Using VASP 6.6.1 with PBEsol, runs at several settings were made to find the biaxial strain in the (0001) plane at which the minimum direct gap of Si3SnO8 (P3) is 3.43 eV, within 0.01 eV. Only the settings -3, -1.5, 0, +1.5 and +3 % were available for the runs.

Starting at 0 %, the calculation returns 3.45 eV. Because the value is too high and the direction is not yet known, the next run was made at -3 %, and it gives 3.48 eV. A linear estimate from the last two runs puts the target near +2.0 %, so I chose the nearest available setting, +1.5 %, where the result is 3.40 eV. Neither 0 % nor +1.5 % meets the tolerance, although the target of 3.43 eV lies between their results and the two settings are neighbours. The closest result is 3.45 eV, from 0 %. Drawing a straight line between both results gives about +0.6 % for the target.

For reference, every run from this search is collected in the following table, in the order they were made.

```
strain (%)  minimum direct gap (eV)
0                              3.45
-3                             3.48
1.5                            3.40
```